We seek the biaxial strain in the (110) plane at which ZrO2 (P4_2/nmc) has a maximum zone-centre phonon frequency without LO shift of 629.1 cm⁻¹, within 3.0 cm⁻¹. The calculations use PBEsol in VASP. The available settings are -2, -1, 0, +1 and +2 %. No others can be used.

The first run is at -2 %. It gives 675.2 cm⁻¹. An extreme setting was tried first. The value there is too high. Only one direction is left open. Setting -1 % is run next. It yields 657.8 cm⁻¹. A linear estimate puts the target at about +0.6 %. The closest setting we can use is +1 %. This yields 631.0 cm⁻¹. This is within the tolerance. The search ends.